## Finding the biaxial strain in the (0001) plane that gives TaNb3N4 (P-6m2) a wanted mean nearest-neighbour distance

The task: find the biaxial strain in the (0001) plane at which TaNb3N4 (P-6m2) has a mean nearest-neighbour distance of 2.2091 Å, to within 0.0010 Å. Each run is a PET-OMAD-S calculation in UPET. The choice is limited to -0.75, 0, +0.75 and +1.5 %, the only settings at which runs can be made.

The search begins at -0.75 %, which gives 2.2054 Å.
The value is too low. Since stretching a crystal usually moves its atoms apart, the next setting to try is 0 %, which gives 2.2117 Å.
No setting hits the target. The neighbours -0.75 % and 0 % give results on either side of 2.2091 Å, but neither is within the tolerance. The closer one is 0 %, with 2.2117 Å. A straight line between the two reaches 2.2091 Å at about -0.31 %.